For SrSnO3 (cubic perovskite), the strain along [111] under uniaxial stress is varied until the density is 6.129 g/cm³ within 0.006 g/cm³. All runs use PET-OMat-S+D3(BJ) in UPET. No settings other than -2, -1, 0, +1 and +2 % are available for runs.

The first run, at -2 %, gives 6.244 g/cm³. So far the result is too high, and because stretching a crystal usually lowers its density, the search moves to 0 %: 6.186 g/cm³. Taking the last two runs as a straight line, the target falls at about +2.0 %. The closest setting available, +2 %, yields 6.130 g/cm³. That is close enough to the target, so the search stops here.